## Screening crystals of space group Amm2 that contain arsenic by minimum optical phonon frequency

Calculations with PBEsol in the unnamed plane-wave code search 14 crystals of space group Amm2 that contain arsenic for a minimum optical phonon frequency of 63.3 cm⁻¹, within 3.0 cm⁻¹, one candidate at a time.

We already know the mean atomic mass of every candidate and list it below.

```
candidate	mean atomic mass (u)
Al4As3P	45
Al4AsP3	34
Al2In2As3P	67
GaAl3As4	56
Al3InAs4	62
AlIn3BiAs3	101
Al4Sb3As	69
Ga4As3P	67
Al2In2SbAs3	79
B4Sb3As	60
Al2In2BiAs3	90
Ga4AsP3	56
Al4SbAs3	57
Ga4SbAs3	78
```

Earlier results for crystals of space group Amm2 that contain arsenic show that those with a higher mean atomic mass mostly have a lower minimum optical phonon frequency, and this guides the choice of the next candidate.

A calculation for Al2In2As3P, the first candidate, yields 45.6 cm⁻¹. The value lies below the target, and GaAl3As4, with a lower mean atomic mass of 56 u, comes next. The calculation yields 62.1 cm⁻¹. At 62.1 cm⁻¹, GaAl3As4 lies close enough to 63.3 cm⁻¹, and two runs complete the search.